Which of 8 crystals of space group Im-3m has an elastic constant C11 of 42 GPa, within 4 GPa? Candidates were calculated one at a time using PET-OMat-S in UPET. Earlier calculations had given the following values of formation energy for the candidates.

```
candidate  formation energy (eV/atom)
Fe4Co3Ni                      -0.0171
Au7W                           0.3630
Zr4Ni7Ge6                     -0.6258
Fe4Co3Pd                       0.0375
In7Mo                          0.3105
Al3Ni4Pt                      -0.5645
Fe4Co3Pt                      -0.0298
Ti3Mo5                        -0.0733
```

The choice was guided by earlier results for crystals of space group Im-3m, among which a higher formation energy mostly went with a lower elastic constant C11.

A first calculation for Al3Ni4Pt returned 173 GPa. Since the value exceeded the target, In7Mo was chosen for its higher formation energy of 0.3105 eV/atom. The result was 43 GPa. This crystal fulfilled the target, 42 GPa, and the search ended after two runs.